# Mean nearest-neighbour distance of TiNbAl2Co4 (Pmm2) as a function of strain along [001] under uniaxial stress

At which strain along [001] under uniaxial stress does the mean nearest-neighbour distance of TiNbAl2Co4 (Pmm2) come to 2.499 Å, within 0.001 Å? Runs with PET-OMat-S in UPET 0.3.1 were made to find out. No runs were possible between or beyond the listed settings, which were -2, -1, 0, +1 and +2 %.

The run at +1 % came first and gave 2.510 Å. The next setting, -1 %, was chosen on the side indicated by the fact that stretching a crystal usually moves its atoms apart, as the value so far was too high. It gave 2.498 Å. With this the target was reached within the tolerance. The search took two runs in total. Interpolated between the runs, exactly 2.499 Å would have been reached at about -0.83 %.